The task is to find the biaxial strain in its plane at which the ionisation energy of Bi2Sb4Te9 (single layer) reaches 5.06 eV, within 0.01 eV. Calculations with PBE in VASP 6.6.1 answer it. Settings are fixed in advance. They are -2, -1, 0, +1 and +2 %, and runs are possible at these only.

The search starts at 0 %. The result is 5.11 eV. Too high so far. To find the direction, the next run is at +1 %. The result is 5.17 eV.

The last two runs define a straight line. It meets the target near -0.8 %. The run is made at -1 %, the nearest setting, and gives 5.05 eV. The target is met. The search ends here, after three runs.